The goal is a maximum zone-centre phonon frequency without LO shift of 651.8 cm⁻¹ for B3Sb2As (Imm2), with a tolerance of 2.0 cm⁻¹. We vary the biaxial strain in the (001) plane and calculate each case with PBEsol in VASP 6.6.1. Not every setting can be computed. The runs are limited to -1.5, -0.75, 0, +0.75 and +1.5 %.

At 0 %, the starting point, the value comes out as 670.7 cm⁻¹. We are above the target so far. To learn which way to go, we calculate at -1.5 % as well, which gives 690.1 cm⁻¹. A straight line through the last two runs reaches the target at about +1.46 %. The nearest available setting is +1.5 %, which gives 651.2 cm⁻¹. The result lies within the tolerance, so no further runs are needed.